A search was made for the biaxial strain in the (001) plane at which the mean nearest-neighbour distance of Mg6Te5Se (Cmmm) equals 2.8607 Å to within 0.0009 Å, using r2SCAN as implemented in VASP 6.6.1. Calculations are available only at 0, +0.8, +1.6 and +2.4 %, so the search is confined to these settings.

At +0.8 %, the initial run yields 2.8690 Å. To learn how the value responds, a second run at 0 % follows the first, too high, result. It gives 2.8691 Å. Reversing direction, the calculation at +1.6 % gives 2.8606 Å. With 2.8606 Å at +1.6 %, the value agrees with the target of 2.8607 Å, which completes the search.